For HfWN2 (P-6), we search for the biaxial strain in the (0001) plane that gives a mean nearest-neighbour distance of 2.1275 Å within 0.0007 Å, calculating each setting with SevenNet-l3i5 in SevenNet. Keep in mind that calculations are available only at 0, +0.8, +1.6 and +2.4 %, so the answer has to be one of these settings.

The calculation at 0 % comes out at 2.1190 Å. So far the result is too low. Recall that stretching a crystal usually moves its atoms apart. Following that, we try +0.8 % next and obtain 2.1237 Å. From the last two runs, a linear estimate gives roughly +1.45 %. The closest available choice is +1.6 %, where we find 2.1272 Å. This meets the target of 2.1275 Å within the tolerance, so no further runs are needed.